We determine the biaxial strain in the (001) plane at which NaCl (rock salt) attains a minimum direct gap of 5.942 eV to within 0.010 eV, using r2SCAN in GPAW 26.7.0. Only the settings -1.5, -0.75, 0, +0.75 and +1.5 % are admissible for the calculations.

We start at 0 % and obtain 6.000 eV.

This is too high, and one run does not show which direction lowers it. A second run at +0.75 % gives 5.946 eV.

The search is complete after two runs, since this value matches the target within the tolerance.